## Selecting one of the crystals that contain nickel by its maximum zone-centre phonon frequency without LO shift

The target is a maximum zone-centre phonon frequency without LO shift of 3458 cm⁻¹ with a tolerance of 8 cm⁻¹, among 12 crystals that contain nickel. Calculations use vdW-DF-C09 in SIESTA, one candidate at a time.

Earlier calculations give the volume per atom of each candidate:

<table>
<tr><th>candidate</th><th>structure</th><th>volume per atom (Å³)</th></tr>
<tr><td>NiBr2</td><td>R-3m</td><td>22.4</td></tr>
<tr><td>Ti2Ni</td><td>antifluorite</td><td>16.0</td></tr>
<tr><td>Fe2Ni</td><td>antifluorite</td><td>13.1</td></tr>
<tr><td>ZnNiBi2</td><td>P-3m1</td><td>21.5</td></tr>
<tr><td>In2NiPdSn4</td><td>P-3m1</td><td>23.1</td></tr>
<tr><td>NiPdTe4</td><td>P2/m</td><td>23.5</td></tr>
<tr><td>NiRu3Si8</td><td>Pm-3m</td><td>14.8</td></tr>
<tr><td>FeNiPd2</td><td>P2/m</td><td>13.0</td></tr>
<tr><td>Ti3NiSi8</td><td>Pm-3m</td><td>16.5</td></tr>
<tr><td>Ni2CN</td><td>P4/mmm</td><td>8.3</td></tr>
<tr><td>NiTe</td><td>NiAs type</td><td>18.0</td></tr>
<tr><td>NiH2O2</td><td>P-3m1</td><td>7.2</td></tr>
</table>

Earlier calculations on crystals that contain nickel show volumes per atom and maximum zone-centre phonon frequencies without LO shift mostly moving in opposite directions: a larger volume per atom tends to come with a lower maximum zone-centre phonon frequency without LO shift. The search relies on this.

1. The first calculation, for Ni2CN, gives a maximum zone-centre phonon frequency without LO shift of 266 cm⁻¹.
2. Since the value falls short of the target, we pick NiH2O2, with a smaller volume per atom of 7.2 Å³. Its result is 3457 cm⁻¹.

This crystal is the one that was looked for, so the search ends after two runs.